The question here is which pressure gives HfTi2Pb3O9 (Cmmm) a density of 9.327 g/cm³, within 0.020 g/cm³, and we settled it with PET-MAD-S 1.6 calculations in UPET 0.3.1. Calculations are available only at 0, 2, 4 and 8 GPa, so the answer is limited to these settings.

Starting at 0 GPa, we obtain 8.928 g/cm³. It is known that pressure raises the density. As the value so far is too low, the search turned to 2 GPa, where the result was 9.036 g/cm³. By a linear estimate from the last two results the target lies near 7.4 GPa, so the next run was at 8 GPa, the closest available, giving 9.332 g/cm³. This lies within the tolerance around the target of 9.327 g/cm³, so the search ends after three runs.